This search looked for the strain along [0001] under uniaxial stress that gave LiCrO2 (R-3m) a uniaxial stress of 1.35 GPa, within 0.30 GPa. The uniaxial stress was calculated with r2SCAN, using VASP. The only settings at which runs could be carried out were -1.6, -0.8, +0.8 and +1.6 %.

The search began at +1.6 %, with a result of 3.15 GPa.

At this point the value was too high. From physics, more stretching needs more tensile stress. Following this, -0.8 % was run next and gave -1.65 GPa.

A linear estimate from the last two runs put the target at about +0.70 %. The closest setting available was +0.8 %, and the run there gave 1.54 GPa.

As this was close enough to 1.35 GPa, the search was finished.